Target: a mean nearest-neighbour distance of 2.7397 Å (within 0.0010 Å) for ZnHgI4 (P-4m2). The biaxial strain in the (001) plane is varied and each setting is calculated with PBE+D3(BJ) in CP2K 2026.2. Calculations are available only at -2.4, -1.2, 0, +1.2 and +2.4 %.

The search begins at 0 % with a result of 2.7509 Å. The last result is too high. As stretching a crystal usually moves its atoms apart, the next candidate is -2.4 %, whose run gives 2.7403 Å. The result lies within the tolerance, and the search stops here.